Target: a film height of 7.18 Å for Sb6Te8S (single layer), within 0.01 Å, set by biaxial strain in its plane. Runs use MACE-MPA-0 in MACE. Runs can be performed at 0, +0.8, +1.6 and +2.4 % and at no other setting.

First run: 0 %, with 7.25 Å. With the first run at an extreme setting giving too high a value, the search can continue on one side only. It continues with +1.6 %, which gives 7.11 Å. A straight line through the last two runs reaches the target at about +0.80 %. The nearest available setting, +0.8 %, gives 7.18 Å. The target 7.18 Å is met within the tolerance, which ends the search after three runs.